## Finding the strain along [010] under uniaxial stress that gives Lu2Ni3Si5 (Ibam) a prescribed volume per atom

Calculations with PBE in the unnamed code are used to determine the strain along [010] under uniaxial stress at which the volume per atom of Lu2Ni3Si5 (Ibam) equals 14.795 Å³, within 0.007 Å³. Only a limited set of settings is available for the calculations, namely -1, 0, +1 and +2 %.

The first run, at -1 %, gives 14.645 Å³. It is known that stretching a crystal usually gives it more volume. With the current value too low, the setting is therefore moved to +1 %, and 14.744 Å³ is obtained. A straight line through the last two runs reaches the target at about +2.0 %. The nearest available setting is +2 %, which gives 14.792 Å³. The required value, 14.795 Å³, is reproduced within the tolerance, and the search is concluded.